**Matching a wanted density among crystals of space group Fmm2 that contain germanium**

Here the aim is to find, among 12 crystals of space group Fmm2 that contain germanium, one with a density of 11.294 g/cm³, within 0.300 g/cm³. The calculations use PBE in VASP and cover one candidate at a time. The table lists each candidate with its mean atomic mass, which is already known.

| candidate | mean atomic mass (u) |
|---|---|
| NiIr3Si2Ge2 | 104.60 |
| Cu2GeP2Cl2 | 47.51 |
| W3GeSn5 | 135.30 |
| K2Au8GeSn3 | 148.77 |
| Si4GeSn3 | 67.64 |
| W3GePb5 | 184.46 |
| Co2Ni2Si7Ge | 42.04 |
| W3Si5Ge | 84.95 |
| V5W3Ge | 97.65 |
| W5Si9Ge | 82.97 |
| W5Si7Ge3 | 88.91 |
| PdW3Si3Ge2 | 98.61 |

Among crystals of space group Fmm2 that contain germanium, the mean atomic mass and the density mostly rise together. So a higher mean atomic mass points to a higher density. This guides the next choice. The search begins with W5Si7Ge3, which gives 10.397 g/cm³. The result is too low. The next candidate is PdW3Si3Ge2, with a higher mean atomic mass of 98.61 u. It gives 11.099 g/cm³. This crystal is the one sought. The search took two runs.